Can one of 14 crystals of three elements reach a maximum zone-centre phonon frequency without LO shift of 246 cm⁻¹? A match within 10 cm⁻¹ counts. We test candidates one after another with PET-MAD-S 1.6+D3(BJ), run in UPET.

Past calculations have worked out the bulk modulus for each of these crystals. The table below collects them.

\begin{tabular}{lrr}
\hline
candidate & structure & bulk modulus (GPa) \\
\hline
Al5InP6 & C222 & 79 \\
TiCdCl6 & C2 & 15 \\
LiSbBr4 & R-3m & 33 \\
CsKF2 & P4/mmm & 26 \\
Ga4InAs5 & I-4 & 63 \\
In5As3P2 & Imm2 & 61 \\
Y4As2S3 & P-6m2 & 71 \\
Sb4Te5Se & C2/m & 30 \\
CsYF4 & R-3m & 57 \\
Hf3Si3N8 & P-6 & 143 \\
Hg7Se2S5 & I-4m2 & 54 \\
BiSbSe3 & Cm & 36 \\
WSeS & P-3m1 & 54 \\
BiSbTe3 & R3m & 28 \\
\hline
\end{tabular}

Earlier results give a useful hint, at least for crystals of three elements. The bulk moduli and maximum zone-centre phonon frequencies without LO shift mostly move together. So a candidate with a higher bulk modulus likely has a higher maximum zone-centre phonon frequency without LO shift.

Y4As2S3 comes first. It gives 388 cm⁻¹. To bring the value down, we need a lower bulk modulus. Hg7Se2S5 has 54 GPa and gives 255 cm⁻¹. This is the crystal the search was looking for.